## The density of crystals that contain fluorine and the search for a match

Can one of 8 crystals that contain fluorine reach a density of 7.337 g/cm³? A match within 0.100 g/cm³ counts. We test candidates one after another with revPBE, run in VASP. Here are the candidates with their mean atomic mass, which is already known.

```
candidate                  mean atomic mass (u)
PbF2 (fluorite)                           81.73
ScF3 (ReO3 type)                          25.49
MnF2 (rutile)                             30.98
KFeF3 (cubic perovskite)                  30.39
GaF (zinc blende)                         44.36
CsCaF3 (cubic perovskite)                 46.00
CdF2 (fluorite)                           50.14
TaF3 (ReO3 type)                          59.49
```

The choice follows a trend seen in earlier results for crystals that contain fluorine. In these crystals, the density mostly rises with the mean atomic mass. A higher mean atomic mass usually means a higher density.

We start with MnF2. The result is 3.643 g/cm³.

That falls short. Next is TaF3, whose mean atomic mass is higher at 59.49 u. The calculation yields 5.518 g/cm³.

The result is below the target. We turn to a crystal with a higher mean atomic mass: PbF2, at 81.73 u. Its result is 7.297 g/cm³.

That matches the target of 7.337 g/cm³. The search ends here, after three runs.